Which of these 9 crystals of three elements has a mean nearest-neighbour distance of 2.991 Å, within 0.030 Å? To find out, we calculate the mean nearest-neighbour distance candidate by candidate, with r2SCAN in VASP. Below, the candidates are listed with their mean atomic mass, which we know beforehand.

```
candidate	mean atomic mass (u)
ZnBi2O6 (Pmn2_1)	64.4
CeTeO (half-Heusler)	94.6
Ba3PbO (Pm-3m)	127.0
MnFe4Co3 (Cmmm)	56.9
Ni3PtSi8 (Pm-3m)	49.7
Ca3LaPb8 (P-4m2)	159.7
Al2SbAs (R3m)	62.7
Ga2PN (P4/mmm)	46.1
NaAlGa3 (P6/mmm)	51.8
```

In earlier results for crystals of three elements, crystals whose mean atomic mass is higher mostly have a mean nearest-neighbour distance that is larger. This gives us a reasonable order in which to try the candidates.

1. We start the search with Ni3PtSi8 and obtain 2.359 Å.
2. The result is below the target. We therefore choose a candidate with a higher mean atomic mass, namely Ba3PbO at 127.0 u, and obtain 2.993 Å.

So Ba3PbO is the crystal we were looking for, with a value of 2.993 Å. It took two runs to find it.